The target is a shear modulus of 10 GPa with a tolerance of 2 GPa, among 14 crystals that contain magnesium. Calculations use SevenNet-0 in SevenNet 0.13.0, one candidate at a time.

The mean nearest-neighbour distance of every candidate is known from earlier calculations and listed below.

| candidate | structure | mean nearest-neighbour distance (Å) |
|---|---|---|
| MgZnGe4O10 | Amm2 | 1.8854 |
| Mg2Hg2Te3Se | Pm | 2.7389 |
| MgZn6CdO8 | Cm | 2.0118 |
| KMgZn3AsO3 | Amm2 | 2.1290 |
| Mg5CuO6 | Cm | 2.0294 |
| Mg4SiGeSn2N8 | P1 | 1.9228 |
| Mg3Se2S | I-4m2 | 2.5389 |
| Mg4CdO5 | Cm | 2.0157 |
| Mg2SnSe3 | P-3m1 | 2.8189 |
| MgZnIn4N4F4 | F-43m | 2.0701 |
| MgHfB4 | Pmmm | 2.0234 |
| Mg3As2 | P-3m1 | 2.6871 |
| Mg3Zn2CdTe6 | Pm | 2.7542 |
| Mg3Si2Ge2SnN8 | P1 | 1.8920 |

Among crystals that contain magnesium, a larger mean nearest-neighbour distance has mostly gone with a lower shear modulus in earlier results, and the search uses this.

For Mg5CuO6, the first candidate, the calculated shear modulus is 42 GPa. To bring the value down, the next choice has a larger mean nearest-neighbour distance: Mg3Se2S, with 2.5389 Å, giving 18 GPa. A straight line through the two latest results reaches the target at a mean nearest-neighbour distance near 2.7087 Å. Mg3As2 has the closest mean nearest-neighbour distance of the remaining crystals, 2.6871 Å, and yields 16 GPa. The value is too high. Moving to a larger mean nearest-neighbour distance, we take Mg2Hg2Te3Se, whose mean nearest-neighbour distance is 2.7389 Å, and obtain 11 GPa. The result meets the target, so this crystal ends the search.